At which strain along [0001] under uniaxial stress does the band gap of Si3Ge3N8 (P-6) reach 3.021 eV, within 0.001 eV? Calculations with PBE in VASP 6.6.1 answer the question. Calculations are available only at -2, -1, 0, +1 and +2 %.

The calculation at 0 %, the first in the series, gives 3.002 eV. This is below the target. One run does not show which way to go, so a second run is made at +1 %. It gives 2.962 eV. Going the other way, the next run is at −1 %, which gives 3.021 eV. With 3.021 eV at −1 %, the target is met. The search needed three runs.